# Searching crystals that contain scandium for a wanted effective hole mass

Our aim was to find a candidate among 11 crystals that contain scandium with an effective hole mass within 0.10 mₑ of 1.67 mₑ. The calculations were done one crystal at a time in GPAW with PBE. We start from the minimum direct gaps of the candidates, which were calculated before:

```
candidate           minimum direct gap (eV)
LaScO3 (P-3m1)                          3.0
Sc2SnPbO6 (R-3)                         3.3
Sc2Sb2Te5Se (Pm)                        0.9
ScAuSeS (R3m)                           1.2
ScInO3 (P2/m)                           1.4
Sr2ScNbO6 (P4/mmm)                      1.0
LaSc2BiO6 (P3m1)                        2.0
Sc3C2I (P-3m1)                          0.6
Sc2Al3In3N8 (Cmm2)                      1.6
ScInO3 (R-3)                            3.3
Sc2SO2 (I4/mmm)                         2.3
```

Earlier results for crystals that contain scandium show that those with a larger minimum direct gap mostly have a larger effective hole mass. We used this to guide which candidate to try.

For Sc2SnPbO6, our first candidate, we get an effective hole mass of 5.93 mₑ.

The value is above the target, so we picked Sc2Sb2Te5Se, which has a smaller minimum direct gap (0.9 eV). Its result is 0.51 mₑ.

From a straight line through the last two results, the target lies at a minimum direct gap of about 1.4 eV. The nearest candidate left is ScInO3 (P2/m), with 1.4 eV, giving 0.64 mₑ.

This is lower than we want, so we went to LaSc2BiO6, whose minimum direct gap of 2.0 eV is larger. We get 1.63 mₑ.

So this is the crystal we were looking for.